### Which pressure brings HfWO5 (Pmn2_1) to the target mean nearest-neighbour distance?

At which pressure does the mean nearest-neighbour distance of HfWO5 (Pmn2_1) come to 1.8760 Å, within 0.0008 Å? We answer this with PET-MAD-S 1.6 calculations in UPET. The settings we can compute are limited to 0, 2.5, 5 and 10 GPa.

We start at 0 GPa, which gives 1.8847 Å.

So far the result is too high. We know that pressure usually brings the atoms closer together, and that points the search toward 5 GPa. The run with 5 GPa gave 1.8760 Å. This is close enough to the target of 1.8760 Å, and the search ends after two runs.